**Finding the biaxial strain in the (001) plane that gives Ti3SiO8 (P2/m) a chosen density**

For Ti3SiO8 (P2/m), the density should reach 4.408 g/cm³, within 0.007 g/cm³. The biaxial strain in the (001) plane needed is found with PBEsol in VASP. Calculations are available only at -3.6, -2.4, -1.2 and 0 %.

The first result, at 0 %, is 4.261 g/cm³.

-1.2 % comes next and gives 4.305 g/cm³. It was chosen because the value so far is too low and stretching a crystal usually lowers its density.

A straight line through the last two runs reaches the target at about -4.0 %. The nearest available setting, -3.6 %, gives 4.410 g/cm³.

That lies close enough to the target of 4.408 g/cm³, and the search stops here.

The following table gives every run in the sequence in which it was carried out.

| strain (%) | density (g/cm³) |
|---|---|
| 0 | 4.261 |
| -1.2 | 4.305 |
| -3.6 | 4.410 |